We ask at which biaxial strain in the (0001) plane the density of CdZnS2 (P3m1) reaches 4.571 g/cm³, within 0.010 g/cm³. We answer this with r2SCAN calculations in the unnamed plane-wave code. Calculations are available only at -4.5, -3, -1.5 and 0 %.

The initial setting is 0 %. It yields 4.486 g/cm³. The result to date is too low. The next step follows from the fact that stretching a crystal usually lowers its density. Setting −1.5 % gives 4.574 g/cm³.

This is within the tolerance, so no further run is needed. An interpolation between the runs places exactly 4.571 g/cm³ near −1.45 %.